Among 17 crystals of three elements, we want one whose minimum optical phonon frequency is 61.73 cm⁻¹, within 9.00 cm⁻¹. The minimum optical phonon frequency comes from rigid-ion Morse calculations in LAMMPS 22 Jul 2025, one crystal at a time. For each candidate, the bulk modulus is known from earlier work. Here are the values.

| candidate | structure | bulk modulus (GPa) |
|---|---|---|
| LiAlO2 | R-3m | 187.10 |
| Li2Sn2O5 | Ccc2 | 49.05 |
| CaZrO3 | R-3 | 142.21 |
| LiScO2 | P-6m2 | 163.49 |
| Mg3Zn4O7 | Imm2 | 137.78 |
| Zn5NiO6 | P3m1 | 149.71 |
| Mg3ZnO4 | Cmmm | 173.28 |
| Si3GeO8 | Cmmm | 295.53 |
| MgCoO2 | R3m | 119.70 |
| SrSnO3 | cubic perovskite | 155.17 |
| Al2SnO5 | Cmcm | 190.00 |
| ZrGeO4 | P2_12_12 | 257.98 |
| ZrGeO4 | P4/nbm | 261.76 |
| SiGeO4 | Cmmm | 294.71 |
| MgCo3O4 | P4/mmm | 161.50 |
| TiGeO4 | Cmmm | 252.73 |
| Zn5CoO6 | Cm | 144.84 |

Earlier results for crystals of three elements show a pattern. Those with a higher bulk modulus mostly have a higher minimum optical phonon frequency. This guides our choice.

We start with MgCoO2. Its minimum optical phonon frequency comes out as 72.06 cm⁻¹. The value is above the target. So the next crystal should have a lower bulk modulus. Li2Sn2O5 has 49.05 GPa, and it gives 57.21 cm⁻¹. So this crystal is the one we wanted. We stop.